Matching a wanted change in volume per atom within point defects in crystals that contain selenium

Among 12 point defects in crystals that contain selenium, the workflow searches for one with a change in volume per atom of 2.12 % within 0.30 %. The change in volume per atom is obtained from r2SCAN+rVV10 calculations in VASP, one candidate at a time. Before the search begins, the distance to the site's neighbours of each candidate is taken from earlier calculations and listed in the table that follows.

```
candidate    crystal structure                                           defect  mean distance to neighbours (Å)
PdSe2                     Pa-3                       Bi-doped, cell of 24 atoms                           2.7083
WSeS                     P-6m2                       Sb-doped, cell of 24 atoms                           2.7402
HgCdSe2                  P-4m2                                           25% Bi                           2.8305
WMoTeSe3                  P3m1                       Cr-doped, cell of 24 atoms                           2.4682
SnSb2Te2Se2                R3m                       Li-doped, cell of 28 atoms                           2.5612
In2SeS                   P-6m2                                           25% Hg                           2.6418
Sn3SeS5                   P3m1                                           20% Sb                           3.0355
GeSnTeSe                Pmn2_1  12.5% Bi, −3% biaxial strain in the (010) plane                           2.9306
WSnSe2S2                  P3m1                        V-doped, cell of 24 atoms                           2.4884
MoSeS                     P3m1                                           25% Br                           2.6951
NbWSe3S                   P3m1                                         16.7% As                           2.5258
PtSn2Se5S                   Cm                                           20% As                           2.6375
```

Previous results for point defects in crystals that contain selenium point to a common trend, in which candidates with a larger distance to the site's neighbours mostly have a larger change in volume per atom. This trend is used to pick the next candidate.

Starting with MoSeS with 25% Br, the calculated change in volume per atom is 0.98 %.

The last result falls short of the target, so Bi-doped PdSe2 is calculated next, with a larger distance to the site's neighbours of 2.7083 Å. It gives 1.63 %.

Because the value is too low, the search turns to Sb-doped WSeS, which has a larger distance to the site's neighbours (2.7402 Å). The calculation gives 2.16 %.

This value matches 2.12 % within the tolerance, so this crystal is the one that was looked for.